**Selecting one of the crystals of the Cu3Au type by its lattice parameter a**

This experiment searches 10 crystals of the Cu3Au type for a lattice parameter a of 3.9077 Å, with a tolerance of 0.0300 Å. The lattice parameter a of each candidate is obtained separately with MACE-MPA-0 in MACE. The mean atomic mass of each candidate is already known and is listed below.

| candidate | mean atomic mass (u) |
|---|---|
| AlPt3 | 153.1 |
| VMn3 | 53.9 |
| NbCo3 | 67.4 |
| Nb3Si | 76.7 |
| Li3Si | 12.2 |
| GaPt3 | 163.7 |
| InPt3 | 175.0 |
| NiTc3 | 87.4 |
| ZrHg3 | 173.2 |
| YTl3 | 175.5 |

The choice is guided by earlier results for crystals of the Cu3Au type: in most of them, a higher mean atomic mass is accompanied by a larger lattice parameter a. Candidate 1: GaPt3. Result: 3.9430 Å. Too high. Moving to a lower mean atomic mass, the search takes AlPt3, whose mean atomic mass is 153.1 u, and obtains 3.9230 Å. That identifies the crystal in question, and the search stops here.